At which biaxial strain in the (001) plane does the band gap of Al2InN3 (Cmc2_1) equal 3.14 eV, within 0.03 eV? GLLB-SC calculations in GPAW are used to answer this. All structures used here had previously been relaxed with PBE. Runs are available at -1.5, 0, +1.5 and +3 % and at no intermediate or further settings.

At +1.5 %, the first calculation gives 3.39 eV.

The first value exceeds the target. To find which way to go, +3 % is tried next, which gives 3.14 eV.

With 3.14 eV at +3 %, the target is met after two runs.